Our aim is a crystal with a band gap of 0.695 eV, within 0.040 eV, among 12 crystals that contain antimony. We calculate candidates one after the other with sX-LDA in VASP. All structures have already been relaxed with r2SCAN, and we use them as they are.

The table below lists the mean atomic mass of each candidate, which is already known.

\begin{tabular}{lrr}
\hline
candidate & structure & mean atomic mass (u) \\
\hline
AlB2SbP2 & P3m1 & 38.7 \\
In2SbAs & P-6m2 & 106.6 \\
AlGa2In2Sb5 & I-4m2 & 100.5 \\
GaSb & zinc blende & 95.7 \\
InB2SbP2 & P3m1 & 53.4 \\
Ga3SbAsP & Imm2 & 72.8 \\
SiSnPb2Sb4 & I-4 & 131.0 \\
BeSnSb2 & I-42d & 92.8 \\
NaLi2LaSb2 & P-3m1 & 69.9 \\
Al3SbAsP & Imm2 & 51.4 \\
La2SbTe3 & P4/nmm & 130.4 \\
B3SbAsP & Imm2 & 43.3 \\
\hline
\end{tabular}

The search relies on earlier results for crystals that contain antimony, in which a higher mean atomic mass mostly comes with a smaller band gap.

The search begins with SiSnPb2Sb4. Its band gap is 0.000 eV.

The result is too low, so we move to a crystal with a lower mean atomic mass: Ga3SbAsP, with 72.8 u. It gives 0.702 eV.

With this result the crystal matches 0.695 eV, and the search stops after two runs.